We search for the pressure that gives SrO (rock salt) a volume per atom of 15.00 Å³ within 0.10 Å³. The volume per atom is calculated with PBE in SIESTA. Only the settings 0, 5, 10 and 20 GPa are available for calculation.

The search starts at 0 GPa, which gives 17.62 Å³. The search has so far given a value that is too high. We used the fact that pressure lowers the volume per atom to choose the next setting. That setting is 10 GPa. The result is 16.06 Å³.

A linear estimate gives about 16.8 GPa. The nearest setting that can be used is 20 GPa. It gives 15.03 Å³. This is within the tolerance. The search is complete.